Candidates for a given estimated Vickers hardness from crystals that contain silicon

We look for a crystal among 10 crystals that contain silicon whose estimated Vickers hardness is 22.11 GPa, to within 0.70 GPa. Each candidate is calculated in turn, using PET-OMAD-S in UPET 0.3.1. The candidates and their formation energies, known from earlier calculations, are shown in the table below.

| candidate | formation energy (eV/atom) |
|---|---|
| Si2Ge3SnN8 (R-3m) | -0.314 |
| BSi2As (I-42d) | -0.072 |
| Si5Ge4Sn3 (P3m1) | 0.091 |
| SiGe (P-6m2) | 0.012 |
| Si11Sn (Cm) | 0.046 |
| SiGe3Sn2 (Cm) | 0.054 |
| SiGe (P-3m1) | 0.017 |
| Si5Ge (C2/m) | 0.005 |
| Si5Sn (I-4m2) | 0.083 |
| Si7SnC8 (F-43m) | -0.074 |

Earlier results indicate a rule for crystals that contain silicon. Those with a higher formation energy mostly show a lower estimated Vickers hardness. The search relies on this rule.

The calculation for SiGe3Sn2 comes first. It yields 4.36 GPa.

The result falls short of the target. So we choose Si7SnC8, whose formation energy is lower at -0.074 eV/atom. Its result is 22.09 GPa.

This is the crystal that was looked for. No further candidates need to be checked.